The objective is a volume per atom of 9.98 Å³ for CaHfAl2O6 (Imm2), to within 0.03 Å³, by adjusting the pressure. Each run is a PET-OMat-S calculation in UPET 0.3.1. Calculations are available only at the following settings: 0, 4, 8 and 12 GPa.

A first calculation at 0 GPa yields 10.19 Å³. The value so far is too high. Since pressure lowers the volume per atom, the next run uses 8 GPa, which gives 9.76 Å³.

The linear estimate based on the last two runs is approximately 3.9 GPa. The closest setting that can be used is 4 GPa, and it yields 9.96 Å³. The result is close enough to the target, and the search stops after three runs.

The following table records all runs described above, in chronological order.

| pressure (GPa) | volume per atom (Å³) |
|---|---|
| 0 | 10.19 |
| 8 | 9.76 |
| 4 | 9.96 |